The number of layers is varied until the calculated electron affinity of GaSe (P6_3mc) comes within 0.02 eV of 4.14 eV. All runs use LDA in CP2K. The crystal structures were relaxed beforehand with r2SCAN+D3(BJ), a different method from the one used for these values. The setting can take only the values 1, 2, 3 and 4 layers, and no others are available for calculation.

A first calculation at 4 layers gives a value of 4.27 eV. At the limit of the range the value obtained was higher than required. The search therefore moves inward to 3 layers, for which the calculation gives 4.21 eV. Since the last step moved toward the target without reaching it, the setting is taken further, to 2 layers, giving 4.14 eV. This result lies within the tolerance, and the search ended.